We want to know at which strain along [100] under uniaxial stress the minimum direct gap of Bi3SbTe6 (Pm) comes to 0.283 eV, allowing 0.007 eV either way. optB88-vdW calculations in CP2K 2026.2 will tell us. The crystal structures had been relaxed with r2SCAN+D3(BJ) before these calculations. The available runs cover -2.4, -1.2, 0, +1.2 and +2.4 %, and no other settings.

Starting at +1.2 %, we obtain 0.345 eV. Too high so far. Since one run says nothing about the direction, we add a run at +2.4 %. It gives 0.283 eV. We are within the tolerance now, so the search stops here after two runs.